The task is to find a crystal with a formation energy of −0.59 eV/atom among 9 crystals that contain lead. A result within 0.10 eV/atom counts. We run PBEsol in VASP, one candidate at a time.

The table below lists the volume per atom for each candidate. These values come from earlier calculations.

| candidate | structure | volume per atom (Å³) |
|---|---|---|
| BaAg2Pb | R-3m | 28.788 |
| SiSn2PbO8 | I-4m2 | 12.188 |
| LaPd2Pb | P4/mmm | 21.453 |
| Ba3Nb2PbO9 | P-3m1 | 15.748 |
| GeSnPb3C3 | R3m | 20.587 |
| SnPb4Se5 | I4/mmm | 27.976 |
| YGaPb | P-62m | 24.026 |
| Y2TiPbO6 | R32 | 14.597 |
| Pb5Br8Cl2 | P4/n | 29.345 |

Among crystals that contain lead, a larger volume per atom mostly goes with a higher formation energy. This guides our choice. The first candidate is BaAg2Pb. Its formation energy comes out at −0.21 eV/atom. Since the value exceeds the target, the next candidate should have a smaller volume per atom. This is SnPb4Se5, at 27.976 Å³, which yields −0.52 eV/atom. This crystal meets the target, −0.59 eV/atom, and we stop after two runs.